Screening crystals of three elements for a target maximum zone-centre phonon frequency without LO shift

Problem: which of 12 crystals of three elements has a maximum zone-centre phonon frequency without LO shift of 346.4 cm⁻¹, to within 20.0 cm⁻¹? We calculate the maximum zone-centre phonon frequency without LO shift with LDA in SIESTA 5.4.2, one candidate at a time. The volume per atom of every candidate is already known from previous calculations. The values are collected here:

```
candidate         structure  volume per atom (Å³)
WMoSe4                P-6m2                 19.63
WMoTe4                 Pmma                 24.35
Li2RuSb2               Cmcm                 20.59
SnPb2S3                Immm                 24.64
Al2NiCu              P4/mmm                 11.89
ScGa3C3               P-6m2                 13.49
SnSiO4                 Cmmm                  9.86
YRh3C                 Pm-3m                 13.80
ZnHgSe2                 R3m                 25.18
TaNbC                 P-3m1                 13.44
LiSc2Ru             Heusler                 16.25
BaRuO3     cubic perovskite                 12.33
```

Earlier results for crystals of three elements show that those with a larger volume per atom mostly have a lower maximum zone-centre phonon frequency without LO shift. We use this to decide which candidate to try next. We start with WMoTe4 and obtain 283.5 cm⁻¹. The result is below target, so Li2RuSb2, with a smaller volume per atom of 20.59 Å³, is next. It gives 336.6 cm⁻¹. So this is the crystal we were looking for.